**Search over share of H replaced by I for a target Young's modulus of LiH (rock salt)**

It is to be determined at which share of H replaced by I the Young's modulus of LiH (rock salt) is 79.1 GPa, with a tolerance of 10.0 GPa. PBEsol calculations in VASP are used for this. Only the settings 0, 25, 50, 75 and 100 % are available for the runs.

A first run was made at 75 %, giving 38.5 GPa. This value is too low, and from a single run the direction of the correction cannot be told, so a second run was made at 50 %. It gave 39.1 GPa.

The direction of the last step was correct, but it did not go far enough. At 0 %, further on, 96.7 GPa was obtained. The linear estimate based on the last two runs is about 15 %. Since 25 % is the nearest available setting, it was chosen, giving 46.7 GPa. Neither 0 % nor 25 % gives a result within the tolerance, although the target of 79.1 GPa lies between their results and no setting exists between them. The setting 0 % comes closest, with 96.7 GPa. A linear estimate puts the target at about 9 %.